Objective: a volume per atom of 29.360 Å³ ± 0.050 Å³ for Sb2Te2Se (R-3m), reached by adjusting the biaxial strain in the (0001) plane. Method: LDA, run in CP2K. Calculations are restricted to the settings -2, -1, 0, +1 and +2 %.

Starting at +1 %, the result is 29.735 Å³. The result so far is too high, and stretching a crystal usually gives it more volume. On that basis the search continues with -1 %, which returns 29.219 Å³.

Fitting a straight line to the last two results puts the target near -0.5 %. A run at 0 %, the nearest available setting, yields 29.491 Å³. The search stops here without a result inside the tolerance. The target, 29.360 Å³, falls between the values from the neighbouring settings -1 % and 0 %. Setting 0 % gives the closest value, 29.491 Å³. By linear interpolation, the target would be reached at about -0.5 %.

The following table records each of the runs above in the sequence in which they were made.

```
strain (%),volume per atom (Å³)
1,29.735
-1,29.219
0,29.491
```